The aim is a formation energy of 0.1413 eV/atom, within 0.0100 eV/atom, among 12 crystals of space group P-6m2 that contain iridium. Each candidate gets its own PBEsol calculation in VASP 6.6.1.

The table below collects the volume per atom of each candidate, known from previous calculations.

| candidate | volume per atom (Å³) |
|---|---|
| Co2NiIr | 11.68 |
| PdIrRe6 | 14.38 |
| Pd2Ir2SiGe | 13.95 |
| NiPtIr6 | 13.88 |
| Ir9Mo | 14.22 |
| NiIr3 | 13.35 |
| NbIr6W | 14.47 |
| Co6NiIr | 10.90 |
| Ir3Ru7 | 13.56 |
| Co3Ir | 11.61 |
| CuIr3 | 13.61 |
| Cr6PdIr | 12.09 |

Among crystals of space group P-6m2 that contain iridium, a larger volume per atom has mostly gone with a lower formation energy in earlier results, so the choice is made with that in mind.

Starting with Ir9Mo, the result is −0.0026 eV/atom. Too low. Next is NiIr3, which has a smaller volume per atom (13.35 Å³), giving 0.0764 eV/atom. The result lies below the target, so the search moves to a smaller volume per atom. Cr6PdIr, at 12.09 Å³, gives 0.1464 eV/atom. Found it. This crystal meets the tolerance after three runs.